We sought the pressure at which the minimum direct gap of Na2S (antifluorite) reaches 2.689 eV, within 0.030 eV, using LDA (VWN) calculations in FLEUR. Prior to these calculations, all structures were relaxed with PBEsol. Only the settings 0, 2, 4 and 8 GPa are accessible in the present set of runs.

The first run, at 8 GPa, gives 2.966 eV. 2 GPa was tried next, because the first run, made at the end of the range of settings, gave a value that was too high and left candidates on one side only. It gave 2.517 eV. A straight line through the last two runs reaches the target at about 4.3 GPa. The nearest available setting, 4 GPa, gives 2.684 eV. The result agrees with the target of 2.689 eV within the tolerance, so the search stopped here.